Which biaxial strain in the (0001) plane gives Y3Sc2Al2N7 (R3m) a density of 5.117 g/cm³? The tolerance is 0.008 g/cm³. Runs with PBE in VASP settle this. Runs are available only at the following settings: -1.5, -1, -0.5 and 0 %.

Run one is at −1.5 %. It gives 5.141 g/cm³. The result up to now is too high. The relevant fact is that stretching a crystal usually lowers its density. This points toward −1 %. At −1 % the value is 5.100 g/cm³. The results for −1.5 % and −1 % straddle 5.117 g/cm³. The two settings are neighbours, so no setting lies between them. Neither result is close enough. The closest setting is −1 %, with a value of 5.100 g/cm³. The target would be reached at about −1.21 % on a straight line.